I looked for the strain along [0001] under uniaxial stress that gives MoGeC2 (P3m1) a mean nearest-neighbour distance of 1.9875 Å, allowing 0.0007 Å either way. The calculations use PET-MAD-S 1.6 in UPET. The available runs cover 0, +1.5, +3 and +4.5 % and nothing in between.

I start at +4.5 % and get 2.0015 Å. With the value too high, I used what is known from physics: stretching a crystal usually moves its atoms apart. That pointed me to +3 %, and the run gave 1.9967 Å. Drawing a straight line through the last two results puts the target at about +0.1 %. At 0 %, the nearest setting I can use, the result is 1.9875 Å. This lies close enough to the target of 1.9875 Å, and I stopped after three runs.

Below is the full set of runs mentioned above, from first to last.

```
strain (%)  mean nearest-neighbour distance (Å)
4.5                                      2.0015
3                                        1.9967
0                                        1.9875
```